### How the biaxial strain in the (010) plane is chosen to give Sn8Te3Se3S2 (Pmm2) a wanted strain normal to the plane

Here it is shown how the biaxial strain in the (010) plane can be found at which the strain normal to the plane of Sn8Te3Se3S2 (Pmm2) equals −0.636 % to within 0.100 %. Each run is a calculation with PBE in VASP 6.6.1. For this question, the settings at which runs can be carried out are -2, -1, +1 and +2 %, and no others.

At −2 %, the first run gives 1.293 %.

A value that is too high has been obtained. As a crystal that is stretched in a plane usually gets thinner across it, the next run is made at −1 %. This run yields 0.636 %.

A linear estimate from the last two runs puts the target at about +0.9 %. Since the nearest setting that can be used is +1 %, the next run is made there. It gives −0.633 %.

The difference from the target, −0.636 %, is now within the tolerance, so the search can be ended.